We want to find the share of Ta replaced by Nb at which TaS2 (P6_3/mmc) has a lattice parameter c of 11.9250 Å, allowing a tolerance of 0.0080 Å. The calculations use r2SCAN+D3(BJ) in VASP. Only the settings 0, 25, 50, 75 and 100 % were available for the runs.

We begin at 50 %, which yields 12.0118 Å. The first value is too high. A run at 100 % is needed to establish the direction, and it gives 11.9303 Å. The result is close enough to the target of 11.9250 Å, and the search stops after two runs.